For MgTi2O5 (Cmcm), the aim is a density of 3.76 g/cm³, within 0.01 g/cm³. The biaxial strain in the (100) plane is varied, and each setting is calculated with PBEsol in Quantum ESPRESSO. No settings other than -2, -1, 0, +1 and +2 % can be run.

The first setting tried is 0 %. It gives 3.67 g/cm³. The value so far is too low. It is known that stretching a crystal usually lowers its density. The next run therefore uses -2 %, which gives 3.76 g/cm³. This lies within the tolerance of the target, and the search ends.